At which biaxial strain in the (0001) plane does Ni2Ge (P6_3/mmc) reach an in-plane stress of -8.3 GPa, within 0.8 GPa? I worked this out with PBE calculations in Quantum ESPRESSO 7.5. The setup allows runs at -2, -1, +1 and +2 %, but not at any other setting.

I started at +1 %, which gave 3.8 GPa. With the current value too high, and given that more stretching needs more tensile stress, the sensible next step was -2 %. It produced -8.5 GPa. With that, the target of -8.3 GPa is met within the tolerance, and the search is done.